The question is which of 8 crystals of space group Pc has a formation energy of −2.28 eV/atom, within 0.08 eV/atom. Candidates were calculated one after another with r2SCAN using the unnamed plane-wave code.

Earlier calculations have provided the volume per atom for each candidate. These values are given below.

\begin{tabular}{lr}
\hline
candidate & volume per atom (Å³) \\
\hline
TaNbN2 & 10.821 \\
YIn3O6 & 12.741 \\
Si3Ge3Sn2 & 24.587 \\
TaNbP2 & 15.850 \\
ZrWO4 & 11.052 \\
TaBiP4O10 & 14.759 \\
Y3InO6 & 13.615 \\
ZrVO4 & 10.723 \\
\hline
\end{tabular}

Among crystals of space group Pc, a larger volume per atom has been found in earlier results to go mostly with a higher formation energy, and the choice of candidates was guided accordingly.

The calculation for TaNbP2, taken first, gave −1.07 eV/atom. As the value exceeded the target, ZrWO4, whose volume per atom is smaller at 11.052 Å³, was calculated next and gave −2.70 eV/atom. The two most recent results, joined by a straight line, point to a volume per atom of roughly 12.288 Å³. YIn3O6, with 12.741 Å³, is the nearest remaining candidate, and its calculation gave −2.31 eV/atom. This crystal was therefore identified as the one sought, after three runs.